**Selecting a crystal with a target formation energy from crystals that contain chlorine**

The question addressed here is which of 8 crystals that contain chlorine has a formation energy of -1.31 eV/atom, within 0.06 eV/atom. The formation energy is calculated with vdW-DF-cx in SIESTA for one candidate at a time. The volume per atom of each candidate, known from earlier calculations, is listed in the following table.

| candidate | structure | volume per atom (Å³) |
|---|---|---|
| SnCl2 | CdI2 type | 28.566 |
| Zn2NCl | P3m1 | 16.509 |
| Cs4ZnHgCl8 | Pm | 33.324 |
| Ag3SCl2 | Immm | 19.678 |
| NiCl2 | R-3m | 19.257 |
| K4ZnHgCl8 | Pm | 29.323 |
| Cs3RbCl4 | Im-3m | 31.809 |
| Ag3SCl | R3 | 21.261 |

The choice of candidates is guided by earlier results for crystals that contain chlorine, in which the formation energy is mostly lower where the volume per atom is larger.

The first crystal calculated is Cs4ZnHgCl8, which gives -1.92 eV/atom. With the value too low, the next choice is SnCl2, which has a smaller volume per atom of 28.566 Å³ and gives -1.33 eV/atom. With this result, the crystal in question is identified as the one that was sought, after two runs in total.